**Search among crystals of space group R-3m for a set maximum zone-centre phonon frequency without LO shift**

The aim is to find which of 12 crystals of space group R-3m has a maximum zone-centre phonon frequency without LO shift of 513.4 cm⁻¹, to within 20.0 cm⁻¹. The maximum zone-centre phonon frequency without LO shift is calculated for one candidate at a time with PBE in VASP 6.6.1. The candidates and their volume per atom, taken from earlier calculations, are shown below.

```
candidate  volume per atom (Å³)
KScO2                    14.071
AlAu                     17.409
HgSnSe2                  25.908
ZrVSi2                   16.777
AlAg                     16.965
TaAlO4                    9.704
ScAgO2                   14.174
LiScF4                   11.491
AlCu                     13.817
ZnSnN2                   11.606
KLaCl4                   30.946
NbMo                     17.321
```

In earlier results for crystals of space group R-3m, those with a larger volume per atom have mostly had a lower maximum zone-centre phonon frequency without LO shift. This trend, which holds for crystals of space group R-3m, is used to guide the choice.

The first candidate is KLaCl4, with a maximum zone-centre phonon frequency without LO shift of 232.0 cm⁻¹.

Since this lies below the target, the next candidate is AlAu, with a smaller volume per atom of 17.409 Å³. It gives 229.8 cm⁻¹.

AlAu goes against the expected trend, moving the result away from the target. Other factors besides the volume per atom must matter. As the result is too low, the search moves to a smaller volume per atom, choosing TaAlO4 (9.704 Å³). This gives 681.1 cm⁻¹.

Drawing a straight line through the two latest results gives a volume per atom of about 12.567 Å³. ZnSnN2, with 11.606 Å³, is the nearest of those remaining and gives 528.2 cm⁻¹.

With this result the crystal sought has been found, and the search ends.